## Screening crystals that contain manganese for a target maximum zone-centre phonon frequency without LO shift

My aim is a crystal among 12 crystals that contain manganese with a maximum zone-centre phonon frequency without LO shift of 264.3 cm⁻¹, give or take 10.0 cm⁻¹. I run PBE calculations in the unnamed plane-wave code for one candidate after another.

The following table lists the known mean atomic mass for each candidate.

| candidate | mean atomic mass (u) |
|---|---|
| CaLi2Mn3O8 (R-3m) | 25 |
| MnZn (CsCl type) | 60 |
| Ta2MnFe (P4/mmm) | 118 |
| MnNi6O8 (Fm-3m) | 36 |
| MnSi2 (I4/mmm) | 37 |
| MnSi2 (I4/mcm) | 37 |
| Ti2MnOs (Heusler) | 85 |
| Nb2MnFe (P4/mmm) | 74 |
| MnAlCoSi (F-43m) | 42 |
| MnPt3 (Cu3Au type) | 160 |
| Mn2Au (I4/mmm) | 102 |
| MnGa2FeF10 (C2/m) | 31 |

I used a trend from earlier results for crystals that contain manganese. Those with a higher mean atomic mass mostly have a lower maximum zone-centre phonon frequency without LO shift. Starting with MnAlCoSi, I get 366.3 cm⁻¹ for the maximum zone-centre phonon frequency without LO shift. Since the result is too high, I moved to Nb2MnFe, whose mean atomic mass is higher at 74 u. The result is 268.3 cm⁻¹. This is the crystal I was looking for, so the search ends after two runs.